Problem: which of the 9 crystals that contain fluorine has a band gap of 8.696 eV, to within 0.200 eV? The band gap is calculated with HSEsol in VASP, one candidate at a time. The crystal structures had previously been relaxed with r2SCAN.

For every candidate the mean atomic mass is known in advance:

| candidate | structure | mean atomic mass (u) |
|---|---|---|
| Ti4Pb2ClO9F | Cm | 47.3 |
| NaF | rock salt | 21.0 |
| K3MgCd2F9 | P-3m1 | 35.8 |
| SrMnSbF | P4/nmm | 70.8 |
| Na3InF6 | Fm-3m | 29.8 |
| CuBiNF | P3m1 | 76.4 |
| CaMgBiF | P4/nmm | 73.1 |
| TiTl2F6 | P-3m1 | 63.4 |
| KTiTlF6 | P3m1 | 45.0 |

Among crystals that contain fluorine, a higher mean atomic mass has mostly gone with a smaller band gap in earlier results, and we use this to choose.

First, K3MgCd2F9: 6.136 eV. Too low, so NaF is tried next, with its lower mean atomic mass of 21.0 u. Result: 8.567 eV. We have found the crystal matching 8.696 eV, after two runs.